The question was which of 12 films that contain cadmium has a band gap of 2.7 eV, within 0.1 eV. The band gap was calculated with PBEsol in VASP, for one candidate at a time. For each candidate the mean nearest-neighbour distance was known beforehand from earlier calculations, as shown in the following table.

```json
[
  {"candidate": "CdSnTeSe(11-20)", "crystal structure": "R3m", "film": "8.5 Å", "mean nearest-neighbour distance (Å)": 2.728},
  {"candidate": "MgCdS2(11-20)", "crystal structure": "P3m1", "film": "8.2 Å", "mean nearest-neighbour distance (Å)": 2.418},
  {"candidate": "MgZnCdO3(11-20)", "crystal structure": "P3m1", "film": "6.2 Å", "mean nearest-neighbour distance (Å)": 1.966},
  {"candidate": "Mg10CdPb(10-10)", "crystal structure": "P-62m", "film": "4.8 Å", "mean nearest-neighbour distance (Å)": 3.084},
  {"candidate": "Zn3Cd2F10(001)", "crystal structure": "–", "film": "8 Å, Cd at the surface", "mean nearest-neighbour distance (Å)": 2.013},
  {"candidate": "CdSe(110)", "crystal structure": "rock salt", "film": "8.0 Å", "mean nearest-neighbour distance (Å)": 2.660},
  {"candidate": "CdCoNiGe(110)", "crystal structure": "P4mm", "film": "8.0 Å", "mean nearest-neighbour distance (Å)": 2.440},
  {"candidate": "Cd5SeS4(11-20)", "crystal structure": "R3m", "film": "6.2 Å", "mean nearest-neighbour distance (Å)": 2.487},
  {"candidate": "Mg6CdHg(10-11)", "crystal structure": "–", "film": "7 Å, Hg at the surface", "mean nearest-neighbour distance (Å)": 2.933},
  {"candidate": "CdO(100)", "crystal structure": "P4_2/mnm", "film": "6.1 Å", "mean nearest-neighbour distance (Å)": 2.095},
  {"candidate": "SrCd2As2(10-11)", "crystal structure": "P-3m1", "film": "3.4 Å", "mean nearest-neighbour distance (Å)": 2.739},
  {"candidate": "CaCd2Sb2(10-11)", "crystal structure": "–", "film": "7 Å, Ca at the surface", "mean nearest-neighbour distance (Å)": 2.924}
]
```

Earlier results for films that contain cadmium show that those with a larger mean nearest-neighbour distance mostly have a smaller band gap, and this was used to guide the choice of candidates.

1. The search was started with CdCoNiGe(110), which gave 0.0 eV.
2. To bring the result up, Zn3Cd2F10(001) was taken next, as its mean nearest-neighbour distance of 2.013 Å is smaller. It gave 2.7 eV.

The tolerance is met, so this is the crystal that was being looked for.